One of 12 crystals of space group Pm that contain nitrogen is wanted with a band gap of 3.5 eV, within 0.1 eV. Candidates are calculated one at a time with TPSS, using VASP. All values refer to crystal structures that were relaxed beforehand with PBEsol. The mean atomic mass of all candidates is already available and is shown below.

```json
[
  {"candidate": "Y2Al3Ga3N8", "mean atomic mass (u)": 36},
  {"candidate": "AlGaAsN", "mean atomic mass (u)": 46},
  {"candidate": "Al3Ga3In2N8", "mean atomic mass (u)": 39},
  {"candidate": "HfSi4GeN8", "mean atomic mass (u)": 34},
  {"candidate": "Si2Ge3SnN8", "mean atomic mass (u)": 36},
  {"candidate": "Si3Ge3N8", "mean atomic mass (u)": 30},
  {"candidate": "La4HN3F2", "mean atomic mass (u)": 64},
  {"candidate": "Si4GeSnN8", "mean atomic mass (u)": 30},
  {"candidate": "YSc6Ga3N10", "mean atomic mass (u)": 35},
  {"candidate": "Y3Sc6GaN10", "mean atomic mass (u)": 37},
  {"candidate": "YAl3Ga3InN8", "mean atomic mass (u)": 38},
  {"candidate": "Y2GaBN4", "mean atomic mass (u)": 39}
]
```

Earlier results for crystals of space group Pm that contain nitrogen offer a useful guide: among them, a higher mean atomic mass mostly goes with a smaller band gap. That pattern shapes the choice of which candidate to try. To start with, Si2Ge3SnN8 is calculated and gives 2.2 eV. Since the value is below the target, the search moves to a crystal with a lower mean atomic mass, namely Si3Ge3N8 (30 u), which gives 3.5 eV. That falls inside the tolerance, so this is the crystal the search set out to find.